Among 14 films that contain titanium, a crystal with a density of states near the Fermi level within 0.050 states/eV per atom of 1.694 states/eV per atom is sought. Each candidate is calculated in turn with PBE, using GPAW 26.7.0. For each candidate, the mean nearest-neighbour distance from earlier calculations is given in the table.

```
candidate      crystal structure                     film  mean nearest-neighbour distance (Å)
ZrTiSi2(010)              Pmc2_1                   15.5 Å                                2.535
Ti2Fe(001)                     –  12 Å, Fe at the surface                                2.655
TiAl2(111)              fluorite                   17.8 Å                                2.662
Ti3CN2(10-10)              P-3m1                    5.2 Å                                1.938
TiAl4Cu(010)                Amm2                    7.9 Å                                2.631
Ti9Ta2(10-10)                  –  14 Å, Ta at the surface                                2.659
TiCrS2(10-10)              P-3m1                    5.9 Å                                2.398
Ti2GaSi(010)              Pmc2_1                   15.3 Å                                2.551
HfTiSi4(010)                Amm2                    7.2 Å                                2.500
Ti3Ag(111)            Cu3Au type                    7.1 Å                                2.861
TiRe(010)                   Cmmm                    4.6 Å                                2.598
TiPtSiGe(010)             Pmc2_1                   13.1 Å                                2.506
TiWSi2(010)                P-6m2                    8.9 Å                                2.541
TiS(11-20)               WC type                    4.9 Å                                2.439
```

The choice is guided by earlier results for films that contain titanium, in which a larger mean nearest-neighbour distance mostly coincides with a higher density of states near the Fermi level. A first calculation for TiWSi2(010) gives 0.787 states/eV per atom. Below the target, the search moves to a larger mean nearest-neighbour distance and takes Ti3Ag(111) (2.861 Å). This gives 1.671 states/eV per atom. The crystal matches the target value 1.694 states/eV per atom within the tolerance, which ends the search.